## InP (zinc blende): the share of In replaced by Ga needed for a target band gap

Calculations with DD-RSH-CAM in VASP 6.6.1 determine at which share of In replaced by Ga the band gap of InP (zinc blende) reaches 1.285 eV, to within 0.050 eV. The crystal structures were relaxed beforehand with r2SCAN. No setting other than 0, 25, 50, 75 and 100 % can be run.

At 100 %, the first run yields 2.233 eV.
The opening run, at an extreme setting, gave too high a value. That leaves settings on a single side. Next is 50 %, with a result of 1.749 eV.
A straight line through the two latest results meets the target near 2 %, so the next run uses 0 % and gives 1.302 eV.
The result lies close enough to 1.285 eV, within the tolerance, and the search is complete.